Question: which of 11 crystals that contain cadmium has an effective electron mass of 5.0 mₑ, within 0.1 mₑ? The effective electron mass is calculated one candidate at a time with PBE in SIESTA. The crystal structures had been relaxed with PBEsol before these calculations.

The candidates and their minimum direct gaps, as found in earlier calculations, are as follows.

| candidate | minimum direct gap (eV) |
|---|---|
| Cd4TeSeS2 (Cm) | 0.644 |
| CdSnO3 (R32) | 0.643 |
| Al4CdSnO8 (C2/m) | 1.344 |
| Mg4CdO5 (Cm) | 1.990 |
| ZnCdGePbO6 (R3) | 0.725 |
| Zn2In2CdO6 (R3m) | 0.335 |
| ZnCdC4S4N4 (I-4) | 3.875 |
| Sr2CdWO6 (Fm-3m) | 3.169 |
| GaCdSbS4 (I-4) | 1.360 |
| ScCdSbS4 (I-4) | 1.365 |
| MgCdSn2O6 (R3) | 1.832 |

For crystals that contain cadmium, earlier results link minimum direct gap and effective electron mass: where the minimum direct gap is larger, the effective electron mass is mostly larger as well. This sets the order of the search.

The first candidate is Cd4TeSeS2. Its effective electron mass comes out as 0.1 mₑ.

The result is too low. Moving to a larger minimum direct gap, Sr2CdWO6 at 3.169 eV gives 2.0 mₑ.

To bring the value up, ZnCdC4S4N4 is chosen for its larger minimum direct gap (3.875 eV). Result: 5.0 mₑ.

This crystal is the one that was looked for, and the search ends.